Solution: a crystal among films that contain gallium with a set surface energy

Problem: find a crystal among 9 films that contain gallium with a surface energy of 0.647 J/m², within 0.030 J/m². Method: calculate the surface energy with MACE-MPA-0+D3(BJ) in MACE 0.3.16, candidate by candidate. The mean nearest-neighbour distance of the candidates, from earlier calculations, is as follows.

```
candidate        crystal structure    film  mean nearest-neighbour distance (Å)
AlGaO3(0001)                   R-3  17.9 Å                                 1.87
GaIn4As5(11-20)                R3m   8.5 Å                                 2.58
Al2Ga2SiO8(001)               C2/m  22.5 Å                                 1.81
LuGaO3(11-20)                  R3c   5.4 Å                                 1.96
Ga3AsP2(010)                  Imm2   5.8 Å                                 2.35
AlGa4P5(100)                 I-4m2   7.8 Å                                 2.33
GaP(110)               zinc blende   9.6 Å                                 2.34
GaInSb2(11-20)                 R3m   4.5 Å                                 2.68
GaInO3(10-10)             P6_3/mmc   8.6 Å                                 1.98
```

Earlier results for films that contain gallium show that those with a larger mean nearest-neighbour distance mostly have a lower surface energy. This guides the choice.

For the first candidate, AlGaO3(0001), the calculation gives 1.433 J/m². Since the value is too high, we choose GaIn4As5(11-20), whose mean nearest-neighbour distance is larger, at 2.58 Å. Its result is 0.645 J/m². Its value matches the target of 0.647 J/m² within the tolerance, and the search stops after two runs.